**Searching crystals that contain strontium for a given effective electron mass**

This page records a search among 10 crystals that contain strontium for an effective electron mass of 0.573 mₑ (tolerance 0.020 mₑ). Each candidate was calculated individually with rev-vdW-DF2 as implemented in Quantum ESPRESSO 7.5.

The table below gives, for each candidate, the band gap obtained in earlier calculations.

| candidate | structure | band gap (eV) |
|---|---|---|
| SrPbF4 | P4/nmm | 4.2 |
| Sr2Pb2SO3 | Fmm2 | 0.6 |
| SrPbAsI | R3m | 1.4 |
| Sr2Bi2Se5 | P-3m1 | 0.6 |
| SrSnI2Br2 | R3m | 2.0 |
| SrSnO2 | P2_1/m | 1.7 |
| SrSiS2F2 | Pmn2_1 | 2.3 |
| BaSrTl4O4 | P2/m | 1.4 |
| SrPbSbI | R3m | 1.3 |
| SrSnO2 | P4mm | 1.1 |

For crystals that contain strontium, earlier results indicate that the effective electron mass is mostly larger where the band gap is larger. The choice of candidates follows this tendency. The value obtained for SrSnI2Br2, the starting candidate, is 0.407 mₑ. As the result falls short of the target, the search moves to a larger band gap. The next candidate, SrPbF4 (4.2 eV), yields 0.649 mₑ. The value lies above the target. SrSiS2F2, whose band gap is smaller at 2.3 eV, is therefore calculated next and gives 0.534 mₑ. No untried candidate has a band gap in the range from 2.3 eV to 4.2 eV, which is where the results so far and the guiding rule place the wanted crystal. The search therefore stops here. The nearest value obtained was 0.534 mₑ, for SrSiS2F2.